Searching crystals of space group P3m1 for one with a wanted maximum zone-centre phonon frequency without LO shift

Finding which of the 15 crystals of space group P3m1 has a maximum zone-centre phonon frequency without LO shift of 521.11 cm⁻¹, within 20.00 cm⁻¹, meant calculating the candidates one after the other, which I did with PET-OMat-S in UPET.

From earlier calculations, the mean nearest-neighbour distance of each candidate is already known, as the table below shows.

```
candidate  mean nearest-neighbour distance (Å)
Cd4TeSe2S                               2.6692
TaSi5SnC5                               1.9627
TaMo7N8                                 2.1727
AgAuSn2                                 2.8482
MnCrGeP                                 2.3372
Cd2AsCl                                 2.6493
ZnCdO2                                  2.0495
Si7Ge5                                  2.4024
HgPbTeSe                                2.8495
NbMoCN                                  2.2059
FePd                                    2.5836
InNi2Au2                                2.6666
TiCoNiSi6                               2.3437
ScGaInN3                                2.2303
ZnSnAs2                                 2.5503
```

Earlier results for crystals of space group P3m1 show that those with a larger mean nearest-neighbour distance mostly have a lower maximum zone-centre phonon frequency without LO shift, and I used this to guide the choice.

I started with Cd4TeSe2S, whose maximum zone-centre phonon frequency without LO shift came out at 257.00 cm⁻¹. That is too low, so next I took a crystal with a smaller mean nearest-neighbour distance: MnCrGeP, whose mean nearest-neighbour distance is 2.3372 Å. It gave 411.11 cm⁻¹. A linear estimate from the last two results gives a mean nearest-neighbour distance of roughly 2.1002 Å, so I took ZnCdO2, the nearest of those left at 2.0495 Å, and got 510.97 cm⁻¹. That matches 521.11 cm⁻¹, so this crystal is the one the search was after.